Among 12 crystals of space group Cm, which has a band gap of 1.546 eV? We accept a deviation of 0.080 eV. The band gap comes from revPBE+D3(BJ) calculations in GPAW, one candidate at a time. Before these calculations, each structure was relaxed with PBEsol. The mean atomic mass is already known for each candidate.

\begin{tabular}{lr}
\hline
candidate & mean atomic mass (u) \\
\hline
AlGaIn2N4 & 47.80 \\
Al5Ga2InN8 & 31.33 \\
ZnCd2TeS2 & 80.32 \\
ZnSiO3 & 28.29 \\
Al5InAs6 & 58.27 \\
BaSr3Si4N8 & 39.04 \\
Cd4Se3S & 89.83 \\
ZnCd2TeSe2 & 95.96 \\
Al5Sb2As2P & 55.92 \\
AlGa5As2P4 & 54.11 \\
AlGaAsN & 46.41 \\
Al5SbAs3P & 51.24 \\
\hline
\end{tabular}

For crystals of space group Cm, earlier results show that a higher mean atomic mass mostly goes with a smaller band gap. This guides the choice.

BaSr3Si4N8 is tried first. Its band gap is 2.883 eV. We need to come down, so we choose ZnCd2TeS2, whose mean atomic mass is higher, at 80.32 u. This gives 0.895 eV. That is too low. So we take a crystal with a lower mean atomic mass: Al5InAs6, at 58.27 u. It gives 1.491 eV. So this crystal is the one. The search took three runs.